Picking one of the sheets that contain tin by its electron affinity

We look for a crystal with an electron affinity of 2.128 eV, within 0.100 eV. There are 11 sheets that contain tin to choose from. Each candidate is calculated on its own, with rev-vdW-DF2 in Quantum ESPRESSO. Earlier calculations provide one more number per candidate, the band gap. See the table.

```
candidate	form	band gap (eV)
SnPS3	2 layers	1.6
BaSn2PbF8	2 layers	3.9
PtSnS4	2 layers	1.0
ZrSn3S8	2 layers	0.6
GeSn3O4	single layer	2.7
SnSO4	2 layers	3.9
Sn3Se2S4	2 layers	0.8
SnPbBr4	single layer	2.2
GeSnTe2	single layer	0.7
MoSnO5	single layer	2.5
Hf4TiSnS12	2 layers	0.5
```

We use a trend from earlier results. In sheets that contain tin, a larger band gap usually comes with a smaller electron affinity.

We start with ZrSn3S8. Its electron affinity comes out as 6.089 eV. Too high. We move to a larger band gap and choose BaSn2PbF8, whose band gap is 3.9 eV. The result is 2.160 eV. So this crystal is the one we wanted. We stop.